The task is to find, among 8 films with (010) faces that contain oxygen, one with an electron affinity of 4.39 eV to within 0.07 eV. Candidates are calculated one by one with vdW-DF-C09 in SIESTA 5.4.2. The calculations start from structures relaxed beforehand with PBEsol. The band gap of each candidate is known from earlier calculations and is listed below.

| candidate | crystal structure | film | band gap (eV) |
|---|---|---|---|
| Ta2O5(010) | Pmmn | 6.5 Å | 1.8 |
| TaNbO5(010) | Cm | 7.7 Å | 2.3 |
| Li3Al2GaO6(010) | C2/m | 8.5 Å | 3.4 |
| Li4TaAlO6(010) | Amm2 | 10.3 Å | 3.2 |
| LiHC2O2(010) | P-1 | 4.7 Å | 2.8 |
| AlInCu2O4(010) | C2/m | 6.1 Å | 0.5 |
| V2CdO6(010) | C2/m | 7.1 Å | 2.3 |
| Bi4PClO4(010) | C2/m | 7.7 Å | 1.0 |

Within films with (010) faces that contain oxygen, earlier work shows that a smaller electron affinity is mostly found together with a larger band gap, and candidates are chosen accordingly.

1. For TaNbO5(010), the first candidate, the electron affinity comes out at 4.03 eV.
2. With the result below the target, Ta2O5(010) follows, having a band gap of 1.8 eV, which is smaller. Its result is 3.65 eV.
3. Contrary to the rule of thumb, Ta2O5(010) lies further from the target, which shows that the band gap is not all that counts. With the result below the target, Bi4PClO4(010) follows, having a band gap of 1.0 eV, which is smaller. Its result is 3.47 eV.
4. The value for Bi4PClO4(010) departs from the target rather than approaching it, so the band gap is only a partial guide. With the result below the target, AlInCu2O4(010) follows, having a band gap of 0.5 eV, which is smaller. Its result is 4.42 eV.

As the value meets the target of 4.39 eV within the tolerance, the search ends with this crystal.